**The formation energy of crystals that contain hafnium and the selection of a candidate**

Among 14 crystals that contain hafnium, the aim is to find one with a formation energy of -2.956 eV/atom, within 0.100 eV/atom, calculating one candidate at a time with PBE in VASP 6.6.1.

Earlier calculations give the mean nearest-neighbour distance of each candidate, as listed below.

| candidate | mean nearest-neighbour distance (Å) |
|---|---|
| ZrHfCN (P4/mmm) | 2.3092 |
| Zr3HfSe8 (Pmmm) | 2.7895 |
| HfTi2MoC4 (P2/m) | 2.1852 |
| ZrHfW3Mo (R3m) | 2.8440 |
| Hf3RuN2 (Cc) | 2.1671 |
| HfGaHg (P-6m2) | 2.8003 |
| HfSn2O6 (P-3m1) | 2.1959 |
| Hf2TiGeO8 (P2) | 1.9446 |
| Hf2Ni3S2 (R-3m) | 2.3695 |
| Hf4TeS3O20 (Pm) | 1.6683 |
| HfTiPb2O6 (Amm2) | 2.0326 |
| ZrHfSe4 (Cmmm) | 2.6414 |
| ZrHfSi2O8 (P422) | 1.7670 |
| Hf2CoRu3Si4 (C222) | 2.4487 |

Earlier results for crystals that contain hafnium show that those with a larger mean nearest-neighbour distance mostly have a higher formation energy. This guides the choice among the candidates.

1. With Zr3HfSe8 as the first candidate, the result is -1.007 eV/atom.
2. Next comes HfTiPb2O6, chosen for its smaller mean nearest-neighbour distance of 2.0326 Å because the last result was too high, and it yields -2.453 eV/atom.
3. Drawing a straight line through the last two results places the target near a mean nearest-neighbour distance of 1.7693 Å. The closest remaining candidate is ZrHfSi2O8, with 1.7670 Å, which yields -3.029 eV/atom.

Here the tolerance is met, and this crystal is the one that was looked for.